## Biaxial strain in the (001) plane required for a given in-plane stress in BaFeO3 (cubic perovskite)

At what biaxial strain in the (001) plane does the in-plane stress of BaFeO3 (cubic perovskite) come to 2.667 GPa, within 0.300 GPa? Calculations with PBEsol in Quantum ESPRESSO 7.5 answer this. Values exist only at -1, -0.5, +0.5 and +1 %, with no intermediate settings.

At -1 % the result is -3.064 GPa. With the current value too low, the search moves to -0.5 %, because more stretching needs more tensile stress. This setting gives -1.478 GPa. A linear estimate places the target at about +0.81 %. The run at the nearest setting, +1 %, yields 2.658 GPa. This meets the target within the tolerance and concludes the search.